**Which of the crystals that contain gallium has the wanted bulk modulus?**

PET-OMat-S calculations in UPET, done one candidate at a time, are used to find which of 11 crystals that contain gallium has a bulk modulus within 4.0 GPa of 41.4 GPa. For each candidate, the mean nearest-neighbour distance is available from earlier calculations:

| candidate | structure | mean nearest-neighbour distance (Å) |
|---|---|---|
| Al5GaAsP5 | Pmm2 | 2.39 |
| ScAl2Ga2N5 | C2/m | 2.06 |
| AlGa2In3Sb3As3 | P31m | 2.65 |
| AlGa5SbAs5 | P3m1 | 2.51 |
| Al5GaSbP5 | Cm | 2.40 |
| GaCuSiSe4 | Ama2 | 2.34 |
| Na9Ga4 | Cmcm | 2.97 |
| Li2Ga2SiGe | P-4m2 | 2.56 |
| AlGaCu2Te4 | I-4 | 2.61 |
| GaNi2As | Pmn2_1 | 2.37 |
| AlGa3In4As8 | I-4m2 | 2.55 |

The choice is guided by earlier results for crystals that contain gallium, in which a larger mean nearest-neighbour distance mostly goes with a lower bulk modulus.

The search begins with Li2Ga2SiGe, for which the bulk modulus is 61.2 GPa.

The result is too high. Going to a larger mean nearest-neighbour distance leads us to AlGa2In3Sb3As3 (mean nearest-neighbour distance 2.65 Å), with a result of 43.0 GPa.

The result is within the tolerance, so this is the crystal we were looking for.